Goal: find which of 8 crystals that contain beryllium has a mean nearest-neighbour distance of 2.43 Å, within 0.02 Å. We calculate the mean nearest-neighbour distance one candidate at a time with AM05 in Quantum ESPRESSO 7.5.

Here is the mean atomic mass for every candidate, known before the search:

```
candidate     structure  mean atomic mass (u)
Be3HgSeS3          P3m1                 50.35
ZnBeTe2            P3m1                 82.40
MgBeCd2Te4         P3m1                 96.07
Be2Hg2SeS3         P3m1                 74.29
ZnBeS2             P3m1                 34.63
MgZn2BeTe4         P3m1                 84.31
MgBeHg2Te4         P3m1                118.11
TaBe2       cubic Laves                 66.32
```

In earlier results for crystals that contain beryllium, those with a higher mean atomic mass mostly showed a larger mean nearest-neighbour distance. So we lean on the mean atomic mass when choosing. Starting with MgBeCd2Te4: 2.68 Å. Too high, so we chose TaBe2, with a lower mean atomic mass of 66.32 u. It gives 2.42 Å. This one fits 2.43 Å within the tolerance, so the search ends here after two runs.